**Dependence of the volume per atom of KNaTa2O6 (P4/mmm) on biaxial strain in the (110) plane**

The target is a volume per atom of 12.66 Å³ for KNaTa2O6 (P4/mmm), within 0.04 Å³. The corresponding biaxial strain in the (110) plane is located by a sequence of SevenNet-0 calculations in SevenNet 0.13.0. Calculations can be carried out only at -2.4, -1.2, 0, +1.2 and +2.4 %.

The search begins at 0 %, where the value is 12.86 Å³. The current value is too high. It is known that stretching a crystal usually gives it more volume. The search therefore moves to -2.4 %, which yields 12.47 Å³. A linear estimate from the last two runs gives about -1.2 %. Since -1.2 % is the nearest available setting, it is used next, yielding 12.67 Å³. The result is within the tolerance, so the search is complete after three runs.